This search concerns Al5InSb6 (Pm) and its lattice parameter c. The target is 10.679 Å, with a tolerance of 0.040 Å. The setting to vary is the share of Sb replaced by As, and the runs use r2SCAN in VASP. Calculations are available only at 0, 16.7, 66.7, 83.3 and 100 %.

At 66.7 %, the first run gives 10.252 Å. The first value lies below the target. One run cannot tell which way to move. A second run at 83.3 % gives 10.098 Å. Drawing a straight line through the last two results gives about 21 % for the target. The nearest setting available is 16.7 %. It yields 10.659 Å. This is within the tolerance of the target. The search stops here.